The target is a band gap of 1.592 eV for Sc2AlN3 (Immm), to within 0.006 eV. The setting varied is biaxial strain in the (001) plane, and each run uses HSE06 in the unnamed plane-wave code. All structures were first relaxed with r2SCAN. The data cover the settings -0.5, 0, +0.5 and +1 % and no others.

The first run, at 0 %, gives 1.573 eV. Since one run cannot show the direction, a second is made at -0.5 % after this low value. It returns 1.541 eV. The last two runs, joined by a straight line, point to roughly +0.30 %. +0.5 % is the closest setting available and yields 1.603 eV. No setting meets the target. Neighbouring settings 0 % and +0.5 % give results on either side of 1.592 eV, both outside the tolerance. Of the two, +0.5 % comes closest with 1.603 eV, and a linear interpolation places the target at about +0.32 %.